Objective: a minimum direct gap of 3.00 eV ± 0.10 eV among 12 films that contain zirconium. Method: PBEsol in VASP 6.6.1, one candidate per run. Table of mean nearest-neighbour distances for all candidates, taken from earlier calculations:

| candidate | crystal structure | film | mean nearest-neighbour distance (Å) |
|---|---|---|---|
| CaZrNi2Sb2(11-20) | R3m | 4.3 Å | 2.4852 |
| ZrO2(001) | – | 8 Å, Zr at the surface | 2.0064 |
| ZrHgS3(11-20) | R-3c | 6.6 Å | 2.4277 |
| Zr2N2O(001) | – | 8 Å, O at the surface | 2.0358 |
| Zr3Hf3Se4O8(001) | – | 8 Å, Se at the surface | 2.1924 |
| BaSrZr2O6(100) | I-42m | 11.6 Å | 2.1383 |
| SrZrO3(001) | Pnma | 5.8 Å | 2.0822 |
| ZrSiO4(110) | – | 9 Å, O at the surface | 1.7210 |
| ZrSeO(100) | P4/nmm | 7.3 Å | 2.3264 |
| BaLa2ZrO6(001) | P2_1/c | 9.0 Å | 2.1306 |
| ZrTiS4(010) | P2_1/m | 5.5 Å | 2.3330 |
| ZrSnO4(001) | I4_1/amd | 3.4 Å | 1.8212 |

In earlier results for films that contain zirconium, mean nearest-neighbour distances and minimum direct gaps mostly moved in opposite directions: a larger mean nearest-neighbour distance, a smaller minimum direct gap. This trend guides the selection here.

Run 1: ZrTiS4(010), 0.55 eV. The result is too low. ZrO2(001), with a smaller mean nearest-neighbour distance (2.0064 Å), follows and gives 3.05 eV. The search ends here with this crystal. Total: two runs.